Calculations with PBE, run in SIESTA, are used to locate the biaxial strain in the (001) plane at which the volume per atom of GeSn (Cm) comes to 24.76 Å³, with a tolerance of 0.03 Å³. Calculations are available at -1, -0.5, 0, +0.5 and +1 % and at no other settings.

Starting at −0.5 % gives a value of 24.50 Å³.

With the current result too low, the next step follows from the fact that stretching a crystal usually gives it more volume. That step is +0.5 %, and its value is 24.76 Å³. That is close enough to the target of 24.76 Å³, so no further run is needed.